Hunting through crystals of space group P3m1 that contain iridium for a target density of states near the Fermi level

I had 12 crystals of space group P3m1 that contain iridium and wanted one with a density of states near the Fermi level of 1.06 states/eV per atom, give or take 0.02 states/eV per atom. Using PBEsol in GPAW, I calculated the density of states near the Fermi level for one candidate after another. Earlier calculations already give the volume per atom of each candidate, and I have collected them in the table below.

```
candidate    volume per atom (Å³)
CuAgIrRu                    13.99
NiIr2Mo2Si4                 15.23
IrTeO                       16.37
CoIr                        12.53
CoCuAgIr                    13.39
NiIr                        12.51
Ni2Ir3RuSi3                 14.08
NiIrRu2                     12.91
AgIrRuMo                    14.74
TiAlIr                      14.93
CoCuRhIr                    12.72
CoNiCuIr                    11.95
```

To pick the next candidate, I leaned on a pattern seen in earlier results for crystals of space group P3m1 that contain iridium: where the volume per atom is larger, the density of states near the Fermi level is mostly lower. The first candidate is NiIr2Mo2Si4, and its density of states near the Fermi level comes out as 0.48 states/eV per atom. Falling short of the target, I turned to a crystal with a smaller volume per atom, CoNiCuIr at 11.95 Å³. It gives 1.06 states/eV per atom. With this, the search is over: this crystal is the one I was after.